## Share of Si replaced by Ge as a control on the formation energy of Si3Sn (Fmm2)

Calculations with PET-OMAD-S in UPET are used to determine the share of Si replaced by Ge at which Si3Sn (Fmm2) has a formation energy of 0.1441 eV/atom, to within 0.0040 eV/atom. Calculations are available only at the following settings: 0, 33.3, 66.7 and 100 %.

The search opens with a run at 0 %, which gives 0.1897 eV/atom. With the extreme setting already giving too high a value, the search can only proceed in one direction. The next run therefore uses 66.7 %, and the value it gives is 0.1468 eV/atom. The value falls within the tolerance, and the search stops here, having used two runs.